Which biaxial strain in the (0001) plane brings the strain normal to the plane of TaNbAg2O6 (R3) to −3.3 %, within 0.3 %? PBEsol calculations in VASP give the answer. Runs are possible only at -3, -1.5, +1.5 and +3 %.

The search starts at +1.5 %, which gives −1.6 %. Because a crystal that is stretched in a plane usually gets thinner across it, a value that is too high points to +3 % as the next setting. It gives −3.2 %. With this result inside the tolerance, the search is complete.